**Identifying, among films with (010) faces, a crystal with the required minimum direct gap**

Calculations with Quantum ESPRESSO, using PBEsol, are performed candidate by candidate in order to find which of 9 films with (010) faces has a minimum direct gap of 2.29 eV, within 0.10 eV. The table below lists the mean nearest-neighbour distance of each candidate, taken from calculations carried out previously.

```
candidate       crystal structure                    film  mean nearest-neighbour distance (Å)
ZrTiO4(010)                P2_1/m                   5.4 Å                                 1.86
KClO3(010)                 P2_1/m                   8.4 Å                                 1.74
ZrHfO4(010)                    Pc                   5.2 Å                                 2.00
AgPS3(010)                   C2/m                  13.5 Å                                 2.13
Al2GaP2N(010)                   –  12 Å, N at the surface                                 2.16
CsInTe3(010)               P2_1/c                   6.6 Å                                 2.98
HfO2(010)                  Pca2_1                   5.0 Å                                 2.00
Ba2LaSbO6(010)               C2/m                  12.1 Å                                 2.16
Sr2ZnWO6(010)              P2_1/c                  11.2 Å                                 1.99
```

Among films with (010) faces, a larger mean nearest-neighbour distance has generally gone together with a smaller minimum direct gap in earlier results. The search makes use of this.

Starting with ZrTiO4(010), one obtains a minimum direct gap of 3.47 eV.

The next candidate, Al2GaP2N(010), has a larger mean nearest-neighbour distance, namely 2.16 Å, since the last result was too high. Its value is 0.74 eV.

On a linear estimate from the last two results, the target corresponds to a mean nearest-neighbour distance of roughly 1.99 Å. The closest remaining candidate is Sr2ZnWO6(010), at 1.99 Å, which yields 2.29 eV.

The target of 2.29 eV is matched to within the tolerance, and the search among the crystals stops here.